A target minimum direct gap among crystals of four elements

The search asks which of 12 crystals of four elements has a minimum direct gap of 3.68 eV, within 0.10 eV. The minimum direct gap is calculated with PBE in GPAW 26.7.0, one candidate at a time. The table below shows the formation energy of every candidate, as known from earlier calculations.

| candidate | formation energy (eV/atom) |
|---|---|
| CsCa2Nb3O10 (P4/mmm) | -2.79 |
| SnPbBi2O6 (R-3) | -1.24 |
| SrCaPt3O8 (R3m) | -1.34 |
| Be4CdTe4S (Imm2) | -0.45 |
| NaLiAg2Te2 (P-3m1) | -0.53 |
| Zn5Cd3Se3S5 (Cm) | -0.70 |
| Ca2MgTeO6 (Fm-3m) | -2.22 |
| RbPbIBr2 (P4/mmm) | -1.25 |
| NaLaHf2O6 (P4/mmm) | -3.18 |
| SiGeSn2O8 (R3m) | -1.62 |
| MgZrB2O6 (R-3) | -2.80 |
| SiGe4SnN8 (C2/m) | 0.02 |

Among crystals of four elements, earlier results indicate that a higher formation energy mostly goes with a smaller minimum direct gap, so the search was steered by the formation energy of each candidate. For SiGe4SnN8, the first crystal tried, the result is 1.21 eV. The value falls short, so Ca2MgTeO6 is calculated next, as its formation energy of -2.22 eV/atom is lower. This gives 2.57 eV. The result is too low. A crystal with a lower formation energy is chosen next, namely NaLaHf2O6, with -3.18 eV/atom, and the calculation gives 3.67 eV. This crystal is the one that was looked for, and the search stopped here.